For ZrC (rock salt), which share of Zr replaced by Nb gives a density of 6.7 g/cm³, to within 0.1 g/cm³? Calculations with PET-OMAD-S, run in UPET, will tell us. Calculations are possible at 0, 25, 50, 75 and 100 %, but not at any setting in between.

Starting at 50 %, we obtain 7.3 g/cm³. The value is too high. A second run, at 25 %, is needed to see which direction helps, and it gives 7.0 g/cm³. We are getting closer but have not yet reached the target. A run further on, at 0 %, gives 6.7 g/cm³. That is within the tolerance, so the search finishes after three runs.